**LiNbO3 (R-3): setting density by pressure**

At which pressure does LiNbO3 (R-3) reach a density of 4.55 g/cm³, within 0.04 g/cm³? Runs with PET-OMAD-S in UPET answer this. Runs are possible only at 0, 4, 8 and 12 GPa.

Run 1: 0 GPa, result 4.45 g/cm³. Current result: too low. Because pressure raises the density, 4 GPa is the setting to try next. The run gives 4.67 g/cm³. No setting meets the target. 0 GPa and 4 GPa are neighbours, and 4.55 g/cm³ lies between their results, but neither result is within tolerance. The closest is 0 GPa at 4.45 g/cm³. A straight line between the two results reaches 4.55 g/cm³ at about 1.8 GPa.